Locating a target bulk modulus among crystals that contain tellurium

Which of 11 crystals that contain tellurium has a bulk modulus of 49.41 GPa, within 0.80 GPa, is determined with Stillinger-Weber in LAMMPS, the bulk modulus being calculated for one candidate at a time.

For each candidate, the volume per atom from earlier calculations is shown in the table.

```
candidate     structure  volume per atom (Å³)
Zn2Cd2TeSe2S         P2                  25.9
Cd4TeSeS2            P1                  27.6
ZnHg3Te2S2         P3m1                  27.8
CdHg2Te3           C222                  33.8
Zn2CdTe2Se         P3m1                  28.0
Hg5Te3Se2            Cm                  31.4
Zn3CdTeSe3         Pmm2                  25.4
Zn3Hg3Te5Se        P3m1                  29.8
Cd3Hg2Te3S2          Cm                  30.0
Zn5Cd5Te8S2          Cm                  29.1
Zn3CdTe2SeS          Cm                  26.0
```

Among crystals that contain tellurium, a lower bulk modulus is mostly seen where the volume per atom is larger, according to earlier results. This guides the selection. The first candidate is Zn3CdTeSe3, for which a bulk modulus of 66.86 GPa is obtained. Since the target has been exceeded, Cd3Hg2Te3S2 is chosen for its larger volume per atom of 30.0 Å³, and it gives 49.60 GPa. The crystal sought is thus found after two runs.